We look among 10 films with (001) faces for one with a minimum direct gap of 3.70 eV, within 0.10 eV. The minimum direct gap is calculated for one candidate at a time, with WC in SIESTA.

Known values of mean nearest-neighbour distance from earlier calculations:

| candidate | crystal structure | film | mean nearest-neighbour distance (Å) |
|---|---|---|---|
| PbS(001) | rock salt | 9.0 Å | 2.886 |
| BaO(001) | rock salt | 13.7 Å | 2.639 |
| SnO2(001) | rutile | 8.0 Å | 2.036 |
| PbTe(001) | rock salt | 9.7 Å | 3.159 |
| LiAlO2(001) | P4_12_12 | 9.4 Å | 1.781 |
| Ba2SnO4(001) | I4/mmm | 20.2 Å | 2.253 |
| Mg2PbSe3(001) | – | 9 Å, Mg at the surface | 2.863 |
| LaNbO4(001) | I4_1/a | 5.7 Å | 1.951 |
| HfTiSeO3(001) | – | 7 Å, Se at the surface | 2.038 |
| CO2(001) | P4_12_12 | 12.7 Å | 1.355 |

This trend holds for films with (001) faces in earlier results: a larger mean nearest-neighbour distance mostly means a smaller minimum direct gap. It guides the next choice.

For HfTiSeO3(001), the first candidate, the minimum direct gap is 1.39 eV. Since the value is too low, we try CO2(001). Its mean nearest-neighbour distance of 1.355 Å is smaller. The result is 5.44 eV. A linear estimate from the last two results points to a mean nearest-neighbour distance near 1.648 Å. The closest remaining candidate is LiAlO2(001) (1.781 Å). Its result is 3.75 eV. It meets the target within the tolerance. The search ends after three runs.